Among 10 crystals of space group Cmmm that contain oxygen, we look for a mean nearest-neighbour distance of 1.96 Å. A deviation of up to 0.01 Å is accepted. Candidates are calculated one by one with SevenNet-0, using SevenNet. For every candidate, we already know the mean atomic mass:

```
candidate	mean atomic mass (u)
TiVO4	27
ZrTiO4	34
Ba2ZrHfS3O3	69
K3TaNb2O9	42
Hf3GeO8	61
Hf3SiO8	58
Cs3TaNb2O9	61
Hf3SnO8	65
Ba2SrHf3O9	69
NbPO4	31
```

In crystals of space group Cmmm that contain oxygen, mean atomic mass and mean nearest-neighbour distance mostly rise together: a higher mean atomic mass goes with a larger mean nearest-neighbour distance. Earlier results show this, and we use it here.

The search begins with Hf3SnO8, which gives 2.20 Å. Above the target. Next candidate: K3TaNb2O9, with a lower mean atomic mass of 42 u. Result: 2.19 Å. Since the result is too high, we choose a crystal with a lower mean atomic mass. This is TiVO4, at 27 u. Its result is 1.96 Å. This crystal meets the target of 1.96 Å. The search ends after three runs.